### Choosing the share of Ge replaced by Si at which CaGe2 (CdI2 type) attains a required lattice parameter c

At which share of Ge replaced by Si does the lattice parameter c of CaGe2 (CdI2 type) reach 4.95 Å, to within 0.01 Å? Calculations with PET-OMat-S in UPET are used to find out. Runs are possible at 0, 16.7, 50, 83.3 and 100 % and at no other settings.

Starting at 16.7 %, we obtain 5.02 Å. The result exceeds the target, but it does not tell us which way to go. A second run at 0 % gives 5.04 Å.

From the last two runs, a linear estimate places the target near 75 %. The run at 83.3 %, the nearest available, yields 4.95 Å. The value lies inside the tolerance, so the search finishes with three runs.